The search looks among 8 crystals of four elements for one with a band gap of 1.939 eV ± 0.060 eV. Candidates are calculated one by one with PBE+D3(BJ)+U in VASP 6.6.1.

The table below lists the mean nearest-neighbour distance of every candidate, taken from earlier calculations.

| candidate | structure | mean nearest-neighbour distance (Å) |
|---|---|---|
| Li4ZnCd3As4 | P-43m | 2.61 |
| ZnCdSeS | P3m1 | 2.44 |
| RbMg2AsS | I-4m2 | 2.58 |
| MgZn3Cd2Se6 | P31m | 2.48 |
| Mg2Zn3CdSe6 | P31m | 2.48 |
| MgZnSeS | P3m1 | 2.41 |
| MgZn2CdS4 | P3m1 | 2.34 |
| RbCd2AsS | I-4m2 | 2.67 |

Among crystals of four elements, a larger mean nearest-neighbour distance has mostly gone with a smaller band gap in earlier results, and the search uses this as a guide.

Candidate 1, Li4ZnCd3As4, yields 0.374 eV.

That is too low, so a crystal with a smaller mean nearest-neighbour distance comes next: MgZn2CdS4, with a mean nearest-neighbour distance of 2.34 Å. It gives 1.899 eV.

The search ends with MgZn2CdS4, whose value of 1.899 eV is within tolerance.